At which strain along [001] under uniaxial stress does the volume per atom of Nb3Sb (Pm-3n) reach 18.875 Å³, within 0.010 Å³? This is determined by calculations with PET-OMat-S in UPET. No settings other than -2, -1, 0, +1 and +2 % were considered in the calculations.

First, a run at 0 % is performed, giving 18.810 Å³.

The next run used +1 %, which gave 18.877 Å³. This setting was chosen on the side indicated by physics, since stretching a crystal usually gives it more volume and the preceding value was too low.

This value lies within the tolerance, so the search was concluded after two runs.